### Finding the strain along [0001] under uniaxial stress that gives Mo2TeSe2S (P3m1) the wanted band gap

Here the target is a band gap of 0.338 eV for Mo2TeSe2S (P3m1), within 0.007 eV, and the quantity we vary is the strain along [0001] under uniaxial stress. Calculations are done with PBEsol in ABINIT 10.8.3. We did not relax the structures again, since they had already been relaxed with PBE+D3(BJ). Keep in mind that calculations are available only at -2.25, -1.5, -0.75 and 0 %, so the answer has to be one of these settings.

The first run, at 0 %, gives 0.428 eV. Result of the first run, at an extreme setting: too high. Settings on one side are therefore excluded, and −1.5 % is run next. It gives 0.334 eV. That is within the tolerance, which ends the search after two runs.